### Finding the thickness of a film with (010) faces that gives NiSb2 (Pnnm) a chosen mean nearest-neighbour distance

The task is to find the thickness of a film with (010) faces that brings the mean nearest-neighbour distance of NiSb2 (Pnnm) to 2.5184 Å, within 0.0006 Å. Each run is a PBE calculation in VASP. Runs are available only at 6.4, 9.5, 12.7 and 15.9 Å.

The first run, at 6.4 Å, gives 2.5171 Å. The first run used an extreme setting. Its value is too low. Only settings on one side remain. The next run uses 12.7 Å. It gives 2.5276 Å.

The target lies between the results at 6.4 Å and 12.7 Å. So the next run is at 9.5 Å, between the two. It gives 2.5185 Å. The result is close enough to 2.5184 Å. The search is complete after three runs.

Here is the full list of runs, in the order in which they were made.

\begin{tabular}{lr}
\hline
thickness (Å) & mean nearest-neighbour distance (Å) \\
\hline
6.4 & 2.5171 \\
12.7 & 2.5276 \\
9.5 & 2.5185 \\
\hline
\end{tabular}